**YScInN3 (Cm): adjusting shear strain between [001] and [010] to reach a chosen band gap**

Using r2SCAN in VASP, we look for the shear strain between [001] and [010] at which the band gap of YScInN3 (Cm) comes to 1.373 eV, with a tolerance of 0.007 eV. Our runs are limited to the settings 0, +1.5, +3 and +4.5 %.

The first run, at 0 %, gives 1.424 eV. I start at one end of the range, and the result is too high. This leaves settings on one side only. With +1.5 %, the value becomes 1.392 eV.

We fit a straight line to the last two runs and find the target at roughly +2.4 %. Running at +3 %, the nearest available setting, gives 1.357 eV. Settings +1.5 % and +3 % sit next to each other, and their results enclose 1.373 eV. Neither one is close enough, so the search ends without a match. The nearest result comes from +3 % (1.357 eV). Interpolating linearly between them gives about +2.3 %.